For HfTiAl4O10 (Amm2), the biaxial strain in the (001) plane is varied until the minimum direct gap is within 0.006 eV of 3.808 eV. All runs use LAK in VASP 6.6.1. Input structures: relaxed with r2SCAN. The permitted settings are -2.4, -1.2, 0, +1.2 and +2.4 %. No other values can be requested.

The search starts at 0 %, which gives 3.895 eV. Since the result exceeds the target and one run cannot show the trend, -1.2 % is tried next. Result: 3.913 eV. The previous change increased the deviation. A run at +1.2 %, in the opposite direction, gives 3.856 eV. From the last two points, a straight line predicts the target at about +3.2 %. Running at +2.4 %, the nearest available value, gives 3.805 eV. The result matches 3.808 eV within the tolerance. The search ends after four runs.